# Targeting a given band gap within crystals of space group C2

Among 9 crystals of space group C2, a crystal with a band gap of 2.2 eV, within 0.1 eV, was sought. The band gap was calculated for one candidate at a time with PBE in GPAW.

The mean nearest-neighbour distance of each candidate, taken from earlier calculations, is listed below.

| candidate | mean nearest-neighbour distance (Å) |
|---|---|
| Si3SnS8 | 2.174 |
| Cd4CuAuSn4 | 2.758 |
| B3BiO6 | 1.457 |
| NaLiC2 | 1.800 |
| SiGe2SnS8 | 2.220 |
| Ge6Te3Se2S | 2.668 |
| MgScZr6Si8 | 2.589 |
| Mg10GaTl | 3.092 |
| Mg2Ge2As3P | 2.455 |

The choice of candidates relied on earlier results for crystals of space group C2, in which the band gap is mostly smaller where the mean nearest-neighbour distance is larger. The first candidate is Mg10GaTl, with a band gap of 0.0 eV. The value lies below the target. SiGe2SnS8, whose mean nearest-neighbour distance is smaller at 2.220 Å, was calculated next and gives 1.6 eV. A straight line through the last two results puts the target at a mean nearest-neighbour distance of about 1.893 Å. Of the remaining candidates, NaLiC2 (1.800 Å) comes nearest and gives 3.5 eV. From a straight line through the previous two results, the target corresponds to a mean nearest-neighbour distance of about 2.087 Å. Si3SnS8, at 2.174 Å, is nearest among those left. Its result is 2.3 eV. This crystal is the one sought, and the search ends after four runs.